The task is to find, among 14 films that contain magnesium, one whose surface energy is 1.216 J/m², within 0.040 J/m². Candidates are calculated one after another with LDA in CP2K. For each candidate, the mean nearest-neighbour distance from earlier calculations is listed here.

```
candidate       crystal structure    film  mean nearest-neighbour distance (Å)
MgO(110)              zinc blende   6.4 Å                               1.9049
MgSnN2(11-20)                 R3m   3.4 Å                               1.9277
MgSc(110)               CsCl type   7.6 Å                               3.0064
MgZnSeS(11-20)               P3m1   6.1 Å                               2.3435
YMg(110)                CsCl type  10.8 Å                               3.2217
MgNi(110)               CsCl type   6.4 Å                               2.5082
MgSnO3(0001)                  R-3  14.1 Å                               1.9951
MgF2(001)                  rutile   7.7 Å                               1.9141
Mg3Cd(10-11)             P6_3/mmc   3.7 Å                               2.9538
MgZn2CdO4(010)               Amm2   3.9 Å                               1.9334
MgZnO2(110)                P4/mmm   6.4 Å                               2.1040
Mg2C(111)            antifluorite  12.5 Å                               2.3355
MgIn(110)                  P4/mmm  11.6 Å                               3.1276
MgTe(10-10)             NiAs type   7.2 Å                               2.9097
```

We choose candidates with one rule in mind: in earlier results for films that contain magnesium, those with a larger mean nearest-neighbour distance mostly had a lower surface energy.

Candidate one: Mg2C(111). Result: 0.941 J/m².

That's too low, so next is a crystal with a smaller mean nearest-neighbour distance: MgZnO2(110), at 2.1040 Å. It gives 1.048 J/m².

The result is below the target, which points to a crystal with a smaller mean nearest-neighbour distance. For MgZn2CdO4(010), with a mean nearest-neighbour distance of 1.9334 Å, the value obtained is 2.887 J/m².

The linear estimate from the last two results points to a mean nearest-neighbour distance near 2.0884 Å. The nearest remaining crystal is MgSnO3(0001) (1.9951 Å), which gives 1.216 J/m².

The result is close enough to 1.216 J/m², so we have found the crystal we were after.